We want to know at what biaxial strain in the (100) plane the band gap of BaTeCNCl (P2_1/m) comes to 2.611 eV, give or take 0.020 eV. To find out, we run PBE in VASP. The available settings are -2.4, -1.2, 0, +1.2 and +2.4 %. Nothing in between can be computed.

Our starting point is 0 %, with a result of 2.678 eV. Since the value is too high and one run gives no direction, we try +2.4 % next, which gives 2.831 eV. A straight line through the last two runs reaches the target at about -1.1 %. The nearest setting available is -1.2 %, which gives 2.598 eV. That falls within the tolerance, so the search is finished.